## Finding the strain along [001] under uniaxial stress at which SiGe3O8 (P2/m) has the desired uniaxial stress

For SiGe3O8 (P2/m), the strain along [001] under uniaxial stress is sought at which the uniaxial stress equals -3.68 GPa to within 0.40 GPa. The calculations use PET-OMat-S in UPET 0.3.1. Runs may be made at -1.6, -0.8, +0.8 and +1.6 %. No other settings are possible.

At +0.8 %, the first calculation yields 1.80 GPa. The value obtained is too high. Physically, more stretching needs more tensile stress. The search accordingly proceeds to -0.8 %, with a result of -1.62 GPa. From a straight line through the last two points, about -1.76 % is expected to meet the target. The nearest setting is -1.6 %, and it gives -3.41 GPa. The target is -3.68 GPa, and this result falls within the tolerance. The search ends after three runs.